## Finding the pressure that gives CoNi2PdSi8 (Cm) the lattice parameter b we want

I searched for the pressure at which the lattice parameter b of CoNi2PdSi8 (Cm) is 3.804 Å, give or take 0.002 Å, using r2SCAN in VASP 6.6.1. The setup allows runs at 0, 1.5, 3 and 6 GPa, but not at any other setting.

I started at 0 GPa, which gave 3.826 Å. With the current value too high, and given that pressure usually shortens the lattice parameters, the sensible next step was 3 GPa. It produced 3.803 Å.

This lands close enough to the target of 3.804 Å, and the search ended after two runs. An interpolation between the runs places exactly 3.804 Å at about 2.87 GPa.